## WTe2 (P6_3/mmc): matching a target lattice parameter a by adjusting the share of Te replaced by Se

Using Quantum ESPRESSO 7.5 with rev-vdW-DF2, we search for the share of Te replaced by Se at which WTe2 (P6_3/mmc) has a lattice parameter a of 3.5506 Å, to within 0.0100 Å. Runs can be done at 0, 25, 50, 75 and 100 %, but not at any setting in between or beyond.

We start at 100 % and get 3.3018 Å.

The first run used the setting at one end of the range, and its value came out too low. That leaves only settings on one side, so the next run uses 75 %. It gives 3.3614 Å.

The change helped, just not enough, so we push on to 25 %. The result there is 3.4855 Å.

We are getting closer but are not there yet. A run further on, at 0 %, gives 3.5498 Å.

This result is close enough, so no further runs are needed.

For reference, here are all the runs in the order they were carried out.

| share replaced (%) | a (Å) |
|---|---|
| 100 | 3.3018 |
| 75 | 3.3614 |
| 25 | 3.4855 |
| 0 | 3.5498 |